Picking one crystal from point defects in crystals that contain antimony by its change in volume per atom

Goal: find which of 9 point defects in crystals that contain antimony has a change in volume per atom of −1.5 %, within 0.1 %. The change in volume per atom is calculated for one candidate at a time with r2SCAN in the unnamed plane-wave code. The candidates, with distance to the site's neighbours as known from earlier calculations:

```
candidate   crystal structure                                                              defect  mean distance to neighbours (Å)
AlSb              zinc blende                                          Ni-doped, cell of 54 atoms                           2.5211
Ga6Sb3As2P                 Cm                                          Te-doped, cell of 24 atoms                           2.7330
GaInSb2                   R3m                                          Pb-doped, cell of 32 atoms                           2.9258
AlGaInSb3                  Cm                                          Si-doped, cell of 36 atoms                           2.5152
Na2BiSbO4                  C2                                           N-doped, cell of 32 atoms                           2.2404
EuZn2Sb2                P-3m1  In-doped, −2% biaxial strain in the (0001) plane, cell of 30 atoms                           2.8206
InSb              zinc blende                                          Co-doped, cell of 32 atoms                           2.5792
ZnSnSb2                 I-42d                                          Ge-doped, cell of 40 atoms                           2.6830
CdSbO3                     R3                                          Al-doped, cell of 40 atoms                           2.0405
```

Guide for the choice: in earlier results for point defects in crystals that contain antimony, distance to the site's neighbours and change in volume per atom mostly rise together, a larger distance to the site's neighbours with a larger change in volume per atom. The search begins with Ni-doped AlSb, whose change in volume per atom is −0.8 %. The value lies above the target. A smaller distance to the site's neighbours is called for, and Si-doped AlGaInSb3, at 2.5152 Å, gives −1.5 %. This is the crystal sought, and the search ends.